Searching among films with (110) faces for a target electron affinity

The task is to find which of 10 films with (110) faces has an electron affinity of 4.1 eV, within 0.1 eV. The electron affinity is calculated one candidate at a time with PBE in SIESTA 5.4.2.

We already have the band gap of each candidate from previous calculations. They are:

| candidate | crystal structure | film | band gap (eV) |
|---|---|---|---|
| TiSnSe4(110) | Imma | 8.0 Å | 0.2 |
| K2NaF3(110) | – | 11 Å, Na at the surface | 4.7 |
| AlAgSe2(110) | I-42d | 10.7 Å | 1.7 |
| InP(110) | zinc blende | 16.8 Å | 1.0 |
| SiSn(110) | zinc blende | 12.7 Å, H-capped | 0.9 |
| BaTe(110) | rock salt | 9.8 Å | 2.2 |
| AgGaS2(110) | I-42d | 4.1 Å | 2.6 |
| GeSn(110) | zinc blende | 8.8 Å, H-capped | 0.6 |
| Sc2Si2O7(110) | C2/m | 5.1 Å | 3.6 |
| GaP(110) | zinc blende | 3.9 Å | 1.9 |

For films with (110) faces, earlier results suggest a trend: the band gap and the electron affinity tend to move in opposite directions, so those with a larger band gap mostly have a smaller electron affinity. This guides which one to pick. The search begins with GaP(110). Its electron affinity is 3.5 eV. Since the value falls short, the next candidate is InP(110), whose band gap of 1.0 eV is smaller. The result is 4.1 eV. That is close enough to 4.1 eV, so the search stops with this crystal.